We seek the biaxial strain in the (0001) plane at which MoS2 (R3m) has a band gap of 0.804 eV, within 0.005 eV. The calculations use PBE+D3(BJ) in VASP. The search is limited to the settings -3, -2, -1 and 0 %.

At −3 %, the first run yields 0.882 eV. An extreme setting was tried first. The value there is too high. Only one direction is left open. Setting −1 % is run next. It yields 0.802 eV. This is close enough. The search is complete after two runs.